Which of 14 crystals that contain antimony reaches an elastic constant C11 of 92.8 GPa, within 2.0 GPa? To answer this, the elastic constant C11 is calculated with LDA in GPAW, one candidate after another. The table below gives the formation energy of the candidates, taken from earlier calculations.

```
candidate	structure	formation energy (eV/atom)
Al6SbAs5	P3m1	-0.40
Al3SbAs2	P3m1	-0.33
AlGa2SbP2	I-4m2	-0.32
BaMg2Sb2	P-3m1	-0.81
LuPdSb	half-Heusler	-1.11
InAlSb2	P-4m2	-0.12
Al3SbP2	P3m1	-0.39
Al4SbAs2P	P-42m	-0.39
GaInSb2	P-4m2	-0.11
Al2GaSbAs2	I-4m2	-0.28
In4SbP3	P-43m	-0.16
Ga4SbAs2P	P-42m	-0.25
In4SbP3	I-42m	-0.17
GaIn2SbAs2	I-4m2	-0.16
```

Among crystals that contain antimony, a higher formation energy has mostly gone together with a lower elastic constant C11 in earlier results, which provides a guide for the search.

The first candidate is In4SbP3 (P-43m), and its elastic constant C11 is calculated to be 88.5 GPa.

The result is too low, so a candidate with a lower formation energy is needed, and In4SbP3 (I-42m), at -0.17 eV/atom, gives 91.4 GPa.

The search therefore ends with this crystal, which matches the target of 92.8 GPa after two runs.